Which of these 9 crystals of four elements has a minimum direct gap of 0.72 eV, within 0.08 eV? I answered this with rev-vdW-DF2 calculations in VASP, one candidate after another.

Earlier calculations give the following volume per atom for the candidates:

```
candidate	structure	volume per atom (Å³)
Bi2BrClO2	P4mm	19.965
W4TeSe6S	Cm	20.899
BePbSeS	P3m1	24.264
Sn8Te3Se4S	Pm	28.948
CdPbSeS	P6_3mc	28.605
Ge4SnTe2S3	R3m	24.108
AlGa2BN4	P-42m	9.700
WMoTe3Se	P-3m1	24.161
HfPtSe3S	Pm	22.220
```

For crystals of four elements, earlier results suggest that the minimum direct gap is mostly smaller when the volume per atom is larger. I pick the next candidate with this in mind.

The first run, on WMoTe3Se, gives 0.92 eV. To bring the value down I go to a larger volume per atom: BePbSeS at 24.264 Å³ gives 0.70 eV. BePbSeS meets the target with 0.70 eV, after two runs.